## Be (hcp): locating a target mean nearest-neighbour distance as a function of share of Be replaced by Mg

A target mean nearest-neighbour distance of 2.281 Å for Be (hcp), within 0.030 Å, is approached by varying the share of Be replaced by Mg, with each run computed using PBEsol in Quantum ESPRESSO 7.5. The search was confined to the discrete settings 0, 12.5, 50, 75 and 100 %.

At 100 %, a value of 3.154 Å is obtained.
The value from the first run at an extreme setting was found to be too high, which left settings on one side only. 50 % was taken next and gave 2.531 Å.
A linear estimate from the last two runs places the target near 30 %, so the closest available setting, 12.5 %, is used next and yields 2.272 Å.
This result is within the tolerance, so the search was concluded.